Which shear strain between [010] and [100] brings the mean nearest-neighbour distance of FePdPt2 (Pmmm) to 2.6784 Å, give or take 0.0020 Å? The answer comes from PBEsol calculations in VASP 6.6.1. The data set covers 0, +0.75, +1.5 and +2.25 % and no intermediate settings.

The search opens with a run at 0 %, which gives 2.7081 Å. With the first run at an extreme setting and a result above the target, there is no room to go further out. The search continues with +1.5 % and obtains 2.6876 Å.

Drawing a straight line through the last two results puts the target near +2.17 %. The closest setting on offer, +2.25 %, gives 2.6774 Å. With the target of 2.6784 Å met within the tolerance, the search ends.

Below is a record of each run described so far, listed in the order in which it was carried out.

```
strain (%),mean nearest-neighbour distance (Å)
0,2.7081
1.5,2.6876
2.25,2.6774
```